We looked for the pressure at which the band gap of CsReO4 (I4_1/amd) comes to 4.140 eV, allowing a tolerance of 0.004 eV. Each run used PBEsol in SIESTA 5.4.2. Calculations are available only at the following settings: 0, 2, 4, 6 and 8 GPa.

Starting from 0 GPa, the first result is 4.205 eV. The first run sat at one end of the available settings and its value came out too high. That leaves only the settings on one side, so the next run uses 4 GPa, which gives 4.151 eV. The last step went the right way but not far enough, so the next run is at 6 GPa, further on. It gives 4.138 eV. This is within the tolerance of the target, so the search stops here after three runs. To hit 4.140 eV exactly, interpolation between the runs suggests a setting of about 5.69 GPa.